Which of 9 crystals of space group I-42m that contain sulfur has a density of 2.79 g/cm³, within 0.10 g/cm³? The density is calculated for one candidate at a time with MACE-MPA-0+D3(BJ) in MACE. The mean atomic mass is known for all candidates and is given below.

| candidate | mean atomic mass (u) |
|---|---|
| Zn2SeS | 60 |
| MgAg2GeS4 | 55 |
| SiGe3S8 | 42 |
| Cu2ZnSnS4 | 55 |
| ZnGa2S4 | 48 |
| ZrHf2SnS8 | 69 |
| Cu2HgGeS4 | 66 |
| Rb3NbS4 | 60 |
| Si3GeS8 | 34 |

Earlier results for crystals of space group I-42m that contain sulfur show that those with a higher mean atomic mass mostly have a higher density. This rule guides the choice of the next candidate.

1. The first calculation is for ZrHf2SnS8 and gives 5.64 g/cm³.
2. To lower the result, we choose a lower mean atomic mass. The candidate SiGe3S8 (42 u) gives 3.21 g/cm³.
3. Linear estimate: a mean atomic mass of about 37 u. Nearest candidate left: Si3GeS8, with 34 u. Result: 2.75 g/cm³.

The result lies within the tolerance around the target, which makes this crystal the answer to the search.